**Screening crystals of space group Pm for a wanted minimum direct gap**

The question for this entry: which of 12 crystals of space group Pm has a minimum direct gap of 2.21 eV, within 0.10 eV? We calculate the minimum direct gap with PBEsol in Quantum ESPRESSO 7.5, one candidate at a time. Before starting, it helps to have the formation energy of each candidate at hand. These values come from earlier calculations:

| candidate | formation energy (eV/atom) |
|---|---|
| Sc4Al3GaN8 | -1.5204 |
| ScGa2InN4 | -0.7120 |
| Al6AsP5 | -0.5515 |
| Al4SbAs2P | -0.3603 |
| CsRbGe2I6 | -0.9769 |
| YSc2Ga3N6 | -1.0335 |
| HfGeSn2O8 | -2.1248 |
| ZrMoO5 | -2.5339 |
| Al2Ga2SbAs3 | -0.2975 |
| ZnCd3Se4 | -0.5699 |
| Ba2Sc4ZrHfO12 | -3.3964 |
| Ba3CdF8 | -3.4523 |

Among crystals of space group Pm, a higher formation energy mostly goes with a smaller minimum direct gap, according to earlier results. This tells us where to look first. We begin with ZnCd3Se4 and obtain 0.57 eV. Since we fell short, we look for a lower formation energy. HfGeSn2O8, at -2.1248 eV/atom, gives 2.15 eV. That is close enough to 2.21 eV, and this crystal is the one we were after.